We want to find the share of Zr replaced by Ti at which Zr (fcc) has a density of states near the Fermi level of 1.420 states/eV per atom, to within 0.010 states/eV per atom, using PBEsol in VASP 6.6.1. The settings open to us are 0, 25, 50, 75 and 100 %, and no runs are possible in between.

At 25 %, the first calculation yields 1.516 states/eV per atom. The value is too high, and one run cannot show which direction helps, so we add a run at 50 %, giving 1.581 states/eV per atom.

The last step went the wrong way, so the next run is on the other side, at 0 %. It gives 1.417 states/eV per atom. This lies within the tolerance of the target, so the search ends here, after three runs.

The runs discussed so far are summarised below, from first to last.

| share replaced (%) | DOS within 0.4 eV of the Fermi level (states/eV per atom) |
|---|---|
| 25 | 1.516 |
| 50 | 1.581 |
| 0 | 1.417 |